A screen of crystals that contain aluminium by isotopically pure lattice thermal conductivity at 300 K

Which of 12 crystals that contain aluminium has an isotopically pure lattice thermal conductivity at 300 K of 25.78 W/(m K), within 4.00 W/(m K)? The isotopically pure lattice thermal conductivity at 300 K is calculated for one candidate at a time. The calculations use PET-OMAD-S+D3(BJ) in UPET.

The table lists the mean atomic mass of each candidate. These values are already known.

| candidate | mean atomic mass (u) |
|---|---|
| Sc2Al3InN6 (P-3m1) | 30.8 |
| AlGaIn2As4 (R3m) | 78.3 |
| AlInAs2 (P-4m2) | 72.9 |
| AlSb (zinc blende) | 74.4 |
| MgAl2O4 (spinel) | 20.3 |
| AlGaIn4As6 (P3m1) | 83.8 |
| ScAl2N3 (P3m1) | 23.5 |
| GaAlSb2 (P-4m2) | 85.1 |
| Al3InP4 (Pmm2) | 40.0 |
| Al3InSb4 (Pmm2) | 85.4 |
| Al2GaN3 (P3m1) | 27.6 |
| Al5GaAs6 (P-4m2) | 54.5 |

The choice is guided by earlier results. In crystals that contain aluminium, the mean atomic mass and the isotopically pure lattice thermal conductivity at 300 K mostly move in opposite directions. A higher mean atomic mass points to a lower isotopically pure lattice thermal conductivity at 300 K.

1. Start with ScAl2N3. The calculation gives 105.36 W/(m K).
2. The result is above the target. A crystal with a higher mean atomic mass is needed. AlInAs2 has a mean atomic mass of 72.9 u, and it gives 16.33 W/(m K).
3. This lies below the target. A lower mean atomic mass should help. Al3InP4 is taken next, with a mean atomic mass of 40.0 u. The result is 23.45 W/(m K).

The value lies within the tolerance. The crystal we wanted has been found.